Screening crystals that contain zinc for a given maximum zone-centre phonon frequency without LO shift

Search over 11 crystals that contain zinc for a maximum zone-centre phonon frequency without LO shift of 642.80 cm⁻¹, within 20.00 cm⁻¹. Method: LDA. Program: Quantum ESPRESSO 7.5. One candidate per run. Known mean atomic mass for each candidate:

```
candidate           mean atomic mass (u)
ZnHg2Te3 (I-4m2)                     142
ZnSe (zinc blende)                    72
ZnCd3S4 (P-43m)                       66
MgZnSe2 (R3m)                         62
ZnO (P4_2/mnm)                        41
Mg2ZnO3 (P-3m1)                       27
Zn4TeSe2S (Amm2)                      72
CaZnSeS (P3m1)                        54
MgZnO2 (P-4m2)                        30
Zn4WO7 (F-43m)                        46
ZnSiN2 (R3m)                          30
```

For crystals that contain zinc, earlier results indicate that the maximum zone-centre phonon frequency without LO shift is mostly lower where the mean atomic mass is higher. The search uses this to decide which candidate to try.

Run 1 is Zn4TeSe2S. Its maximum zone-centre phonon frequency without LO shift comes out as 291.89 cm⁻¹. This is too low. The next candidate is MgZnO2, whose mean atomic mass is lower, at 30 u. It gives 556.92 cm⁻¹. Too low. Next is a crystal with a lower mean atomic mass, Mg2ZnO3 at 27 u. Result: 630.26 cm⁻¹. This crystal meets the target. Done.